### Tuning the lattice parameter a of Na2GaCoO4 (P-3m1) by pressure

To find out which pressure brought the lattice parameter a of Na2GaCoO4 (P-3m1) to 2.877 Å (within 0.005 Å), I did a series of calculations in VASP with PBE. I was limited to runs at 0, 5, 10, 15 and 20 GPa, so no intermediate settings were tried.

The starting point was 0 GPa, and the run there gave 2.975 Å.

The result so far was too high, and pressure usually shortens the lattice parameters. That pointed to 10 GPa as the next setting, which gave 2.918 Å.

The last two runs, joined by a straight line, pointed to about 17.2 GPa. The closest setting I could use was 15 GPa, and it gave 2.894 Å.

A straight line through the last two runs reached the target at about 18.5 GPa. The nearest available setting was 20 GPa, which gave 2.874 Å.

With that run inside the tolerance, the search was complete after four runs.